Search over the biaxial strain in the (0001) plane for a target band gap of Cd3SeS2 (P3m1)

The aim of this part was to find the biaxial strain in the (0001) plane at which the band gap of Cd3SeS2 (P3m1) reached 1.060 eV, within 0.005 eV. To answer this, calculations were run with r2SCAN in GPAW. The atomic positions and cell shapes came from an earlier relaxation with PBE. Calculations could be done only for the settings -3, -2, -1 and 0 %, and no values between or beyond these were available.

I started at −2 %, which gave 1.031 eV. The value was below the target. Since one run could not show the direction, a second run was made at −3 %, which gave 0.987 eV.

The last two runs, joined by a straight line, pointed to about −1.3 %. Since the nearest available setting was −1 %, the run was made there. It gave 1.060 eV. This met the target: at −1 %, the value was 1.060 eV, after three runs in total.